Our question concerns TiCoSi (Pnma): for which strain along [010] under uniaxial stress is its volume per atom equal to 12.68 Å³, within a tolerance of 0.01 Å³? We answer it by calculation, using UPET with PET-MAD-S 1.6. The available settings are limited to -3, -1.5, 0, +1.5 and +3 %, and the answer must be sought among these.

We begin at -1.5 % and obtain 12.74 Å³. The value so far is too high. We know that stretching a crystal usually gives it more volume, so the next setting to try is -3 %. It gives 12.68 Å³. Since this value is close enough to the target of 12.68 Å³, the search is complete. It took two runs.